### Biaxial strain in the (0001) plane as a means of fixing the minimum direct gap of BN (P6_3/mmc)

This experiment determines, with RPBE in VASP 6.6.1, the biaxial strain in the (0001) plane at which BN (P6_3/mmc) has a minimum direct gap within 0.02 eV of 3.40 eV. The structures used here come from an earlier relaxation carried out with rev-vdW-DF2. The protocol allows calculations at -1.5, 0, +1.5 and +3 % and at no intermediate or further settings.

Starting at +1.5 %, the calculation yields 3.51 eV. Too high. To learn which direction lowers it, the next run is at −1.5 %, which gives 3.75 eV. The last two runs, joined by a straight line, place the target at about +2.9 %. At +3 %, the nearest setting available, the result is 3.39 eV. This is within the tolerance, and the search ends.